Objective: find the biaxial strain in the (001) plane at which the density of MnPO4 (Cmcm) reaches 3.706 g/cm³ within 0.009 g/cm³. Each run is a PBE calculation in VASP 6.6.1. Runs are available only at the following settings: -2, -1, 0, +1 and +2 %.

The initial calculation at -1 % yields 3.749 g/cm³. As stretching a crystal usually lowers its density, a value that is too high indicates on which side to continue. The next run uses +1 % and yields 3.657 g/cm³. The last two results, joined by a straight line, put the target near -0.1 %. The run is made at 0 %, the closest available setting, and gives 3.703 g/cm³. This value lies within the tolerance around the target of 3.706 g/cm³, so the search stops here.